# A search among films with (010) faces that contain phosphorus for a given electron affinity

The target is an electron affinity of 4.8 eV, within 0.1 eV. There are 10 films with (010) faces that contain phosphorus to choose from. Each is calculated in turn with PBE in GPAW 26.7.0. Relaxation of the structures was done earlier, with PBEsol. Earlier calculations report the band gap for all candidates. The values are collected in the following table.

```
candidate       crystal structure    film  band gap (eV)
AlB3As2P2(010)                 Cm   6.8 Å          0.375
AlInP2(010)                Pmc2_1  20.8 Å          1.443
In3Sb2P(010)                 Imm2   6.7 Å          0.306
AlGaIn2P4(010)                 Cm   6.0 Å          1.146
Al3AsP2(010)                 Imm2  17.6 Å          0.959
GaInAsP(010)                   Pm  10.2 Å          1.039
Al2GaAsP2(010)               Imm2  11.7 Å          1.021
Al3GaP4(010)                   Cm   3.9 Å          2.155
AlGaInP3(010)                  Cm   5.9 Å          0.569
Ga2AsP(010)                    Cm  17.6 Å          1.245
```

Among films with (010) faces that contain phosphorus, a larger band gap mostly goes with a smaller electron affinity. This follows from earlier results and guides the search.

1. The search begins with Al3GaP4(010). Its electron affinity is 3.8 eV.
2. The value falls short of the target. Al3AsP2(010), whose band gap is smaller at 0.959 eV, is calculated next. It gives 4.4 eV.
3. This is too low, so the next candidate has a smaller band gap: AlB3As2P2(010), with 0.375 eV. It gives 4.8 eV.

This crystal meets the target. The search took three runs.